Which biaxial strain in the (100) plane yields a mean nearest-neighbour distance of 2.136 Å (within 0.001 Å) for Mg6ZnO7 (C2/m)? We answer with SevenNet-l3i5 calculations in SevenNet 0.13.0. Only -1, -0.5, 0, +0.5 and +1 % are available as settings for the runs.

We start at 0 % and obtain 2.123 Å. The current result is too low. We use the fact that stretching a crystal usually moves its atoms apart and choose +1 % as the next setting. This run gives 2.136 Å. This matches the target 2.136 Å within the tolerance, so no further run is needed. The search uses two runs.